## Selection from crystals that contain ruthenium by longitudinal speed of sound

Which of 10 crystals that contain ruthenium has a longitudinal speed of sound of 5.36 km/s, within 0.06 km/s? Candidates are calculated one after another with PBE in VASP. Earlier calculations give the following values of volume per atom for the candidates.

```
candidate,structure,volume per atom (Å³)
IrRu3O8,Cmmm,10.722
TiNbRu2,P4/mmm,15.233
CuRu3,P4/mmm,13.402
Ni2RuSi6,I4/mmm,13.969
AgIrRu2,Pmmm,14.930
Ru4Si3Ge,R3,13.621
NiRuSi2,P2_1,12.313
Ru2P,antifluorite,14.199
TaCo2Ru,P4/mmm,12.982
RuAs4,P2_1/c,19.312
```

Among crystals that contain ruthenium, a larger volume per atom has mostly been found together with a lower longitudinal speed of sound in earlier calculations, and the search is guided accordingly.

First, NiRuSi2 is calculated. Its longitudinal speed of sound is 6.81 km/s.

The result is too high. TiNbRu2, whose volume per atom is larger at 15.233 Å³, follows and gives 6.03 km/s.

Since the value is too high, RuAs4 is calculated next for its larger volume per atom of 19.312 Å³. The result is 5.35 km/s.

The crystal sought is thus identified after three runs.